**Which of the crystals of space group P-6m2 that contain vanadium has the wanted density of states near the Fermi level?**

The task is to find, among 15 crystals of space group P-6m2 that contain vanadium, a crystal whose density of states near the Fermi level is 1.14 states/eV per atom, to within 0.03 states/eV per atom. Each candidate is calculated in turn with PBEsol in VASP 6.6.1. Each candidate's mean nearest-neighbour distance has been calculated before, and the values are summarised below.

| candidate | mean nearest-neighbour distance (Å) |
|---|---|
| V2SiP2S2 | 2.317 |
| NbVPC | 2.208 |
| VCr2N3 | 2.008 |
| Ca3VAs2C | 2.563 |
| HfVNi6 | 2.481 |
| Sc2V | 2.808 |
| Sc7V | 3.030 |
| ScTi6V | 2.833 |
| TiV2CN2 | 2.082 |
| VW2N3 | 2.128 |
| V3Te2Se | 2.605 |
| VWN2 | 2.105 |
| V3Mn3Sn2 | 2.532 |
| VCrMo2N4 | 2.060 |
| Ta2VN3 | 2.151 |

Since earlier results for crystals of space group P-6m2 that contain vanadium show that a larger mean nearest-neighbour distance mostly goes with a higher density of states near the Fermi level, we can use the mean nearest-neighbour distance to guide the choice. Our first choice is V3Te2Se, and its density of states near the Fermi level turns out to be 0.90 states/eV per atom. That is too low, so the next candidate should have a larger mean nearest-neighbour distance: ScTi6V, at 2.833 Å. It gives 1.13 states/eV per atom. This matches the target within the tolerance, so this crystal is the one we were looking for.